The task is to find which of 13 films that contain gallium has an ionisation energy of 5.568 eV, within 0.040 eV. The ionisation energy is calculated with PBE in VASP, one candidate at a time. The following table gives, for each candidate, the mean nearest-neighbour distance obtained in earlier calculations.

| candidate | crystal structure | film | mean nearest-neighbour distance (Å) |
|---|---|---|---|
| AlGaIn2N4(11-20) | P3m1 | 8.4 Å | 1.9546 |
| MgGaInO4(11-20) | R3m | 8.5 Å | 1.9759 |
| Ga2InP3(110) | Cmc2_1 | 11.7 Å | 2.3813 |
| AlGaSbP(11-20) | R3m | 6.2 Å | 2.4485 |
| Al3Ga2N5(11-20) | – | 8 Å, Ga at the surface | 1.8722 |
| AlGa2In2As5(11-20) | R3m | 4.2 Å | 2.4886 |
| GaAlP2(100) | P-4m2 | 5.8 Å | 2.3576 |
| Al3Ga2InSb6(100) | C2 | 6.7 Å | 2.7033 |
| Li3Al2GaO6(10-10) | P31m | 9.3 Å | 1.7815 |
| Al3GaSb3As(11-20) | R3m | 6.5 Å | 2.6061 |
| Al4GaP5(100) | I-4m2 | 7.8 Å | 2.3478 |
| Ga5SbAs2P2(11-20) | R3m | 6.1 Å | 2.4348 |
| Ga3In2P5(100) | Imm2 | 6.0 Å | 2.4030 |

Within films that contain gallium, earlier results show a larger mean nearest-neighbour distance mostly paired with a lower ionisation energy, and this is what guides the choice here. The first candidate is Ga2InP3(110), whose ionisation energy comes out as 5.285 eV. Since the value is too low, the next candidate is MgGaInO4(11-20), with a smaller mean nearest-neighbour distance of 1.9759 Å. Its result is 5.967 eV. This is too high, so the next candidate should have a larger mean nearest-neighbour distance: Al4GaP5(100), with a mean nearest-neighbour distance of 2.3478 Å. It gives 5.684 eV. Too high. Following the rule of thumb, we choose GaAlP2(100), whose mean nearest-neighbour distance of 2.3576 Å is larger, and find 5.558 eV. Its result lies within the tolerance of the target, so this is the crystal sought, found after four runs.